### A search among crystals of space group Imm2 that contain sulfur for a chosen Debye temperature

My question here is which of 15 crystals of space group Imm2 that contain sulfur reaches a Debye temperature of 231.6 K, with a tolerance of 7.0 K. I answered it by calculating candidates one after another with PBEsol in the unnamed code.

Earlier calculations provide the volume per atom of every candidate, and I collect them here.

| candidate | volume per atom (Å³) |
|---|---|
| ZnCdHgS3 | 22.94 |
| Ag2GeTeS2 | 24.35 |
| LiIn2BiSeS | 28.03 |
| Be4HgSe4S | 18.30 |
| Cd2HgSeS2 | 26.01 |
| MgZn4S4O | 17.77 |
| Cd3TeSeS | 28.79 |
| Cu2GeSe2S | 20.06 |
| MgHg2S3 | 24.33 |
| CdHg2S3 | 25.14 |
| Zn5TeSe2S2 | 22.07 |
| Mg2ZnCd2S5 | 22.66 |
| Mg4CdSe4S | 25.80 |
| Mg2Zn2CdS5 | 21.55 |
| Be4CdSe4S | 18.21 |

Earlier results for crystals of space group Imm2 that contain sulfur show that those with a larger volume per atom mostly have a lower Debye temperature. I use this to guide the choice of the next candidate. The first candidate is MgZn4S4O, with a Debye temperature of 365.0 K. As the value is too high, I went on to MgHg2S3, whose volume per atom of 24.33 Å³ is larger. The calculation gives 192.1 K. The straight line through the previous two points meets the target at a volume per atom near 22.83 Å³. I chose ZnCdHgS3, at 22.94 Å³, as the nearest remaining candidate and found 224.9 K. This is the crystal I was looking for, so the search ends here, after three runs.